Calculations with PBEsol in the unnamed code are used to identify the biaxial strain in the (110) plane that brings the mean nearest-neighbour distance of RuSn2 (I4/mcm) to 2.7501 Å, within 0.0020 Å. Only the settings -2, -1, 0, +1 and +2 % are accessible to calculation.

The search begins at +1 %, where the result is 2.7798 Å. The result so far is too high. The relation that stretching a crystal usually moves its atoms apart determines the side on which the search continues, and the calculation at −1 % yields 2.7622 Å. According to a linear estimate from the last two runs, the target lies at about −2.4 %. The calculation is carried out at −2 %, the nearest available setting, and produces 2.7497 Å. With this result the target of 2.7501 Å is met within the tolerance, and the search is complete.